## Finding the biaxial strain in the (001) plane that gives Si5GeC4 (Imm2) the wanted volume per atom

At what biaxial strain in the (001) plane does the volume per atom of Si5GeC4 (Imm2) come to 11.86 Å³ (within 0.02 Å³)? To find out, we ran PBEsol calculations in GPAW. Runs can only be done at the following settings: -2.25, -1.5, -0.75 and 0 %.

The first run, at −1.5 %, gives 11.65 Å³.
Running 0 % next gives 11.87 Å³. The choice of side comes from the fact that stretching a crystal usually gives it more volume, and the value before it was too low.
That lands within the tolerance, so we are done after two runs.
Interpolated between the runs, exactly 11.86 Å³ falls at about −0.068 %.